The aim is to find the pressure that brings the volume per atom of KLiH2S2 (P-4m2) to 16.0 Å³, to within 0.3 Å³. Calculations use PET-OMAD-S in UPET. The available settings are 0, 4, 8, 12 and 16 GPa, and runs are limited to these.

Starting at 0 GPa, the calculation yields 19.5 Å³. So far the result is too high. Given that pressure lowers the volume per atom, 8 GPa is the natural next step, and it gives 14.3 Å³. Next, a linear estimate: about 5.4 GPa. The nearest available setting is 4 GPa, and it gives 15.9 Å³. Since this falls within the tolerance, no further run is needed.